**The ionisation energy of films with (11-20) faces: a search for a given value**

This search aimed to find, among 11 films with (11-20) faces, one whose ionisation energy came within 0.1 eV of 6.9 eV. Each candidate was calculated in turn with LDA using SIESTA. Prior to these calculations, PBEsol had been used to relax the crystal structures. Values of the band gap for all candidates came from earlier calculations and are shown below.

```
candidate        crystal structure             film  band gap (eV)
YCuTe2(11-20)                 P3m1            8.6 Å            1.1
InBSbN(11-20)                  R3m            3.6 Å            1.3
GaCuS2(11-20)                 P3m1            7.5 Å            1.2
MgGaInO4(11-20)                R3m            6.7 Å            1.8
Zn2SeS(11-20)                  R3m            3.9 Å            3.1
NaLi5P2(11-20)                P3m1           10.8 Å            1.1
Na3LiS4(11-20)               P-6m2           10.8 Å            1.0
TiSiC2(11-20)                  R3m            6.3 Å            0.7
GaAlAs2(11-20)                 R3m            6.0 Å            0.2
Si2Ge3Sn(11-20)               P3m1  8.1 Å, H-capped            1.2
ZrZnO3(11-20)                  R3c           10.6 Å            3.2
```

Earlier results for films with (11-20) faces showed that those with a larger band gap mostly had a higher ionisation energy, and this guided the choice of candidates.

Starting with GaAlAs2(11-20), the ionisation energy was found to be 5.3 eV.

Since the result was too low, the next candidate was chosen with a larger band gap. This was MgGaInO4(11-20) (1.8 eV), which gave 6.3 eV.

A straight line through the last two results gave about 2.8 eV for the band gap at the target. The candidate left closest to this was Zn2SeS(11-20), at 3.1 eV, and it gave 6.1 eV.

The result for Zn2SeS(11-20) moved away from the target, against the rule of thumb, which showed that the band gap was not all that mattered. The search was continued. Since the result was too low, the next candidate was chosen with a larger band gap. This was ZrZnO3(11-20) (3.2 eV), which gave 6.9 eV.

With this result the crystal being looked for had been found, after four runs.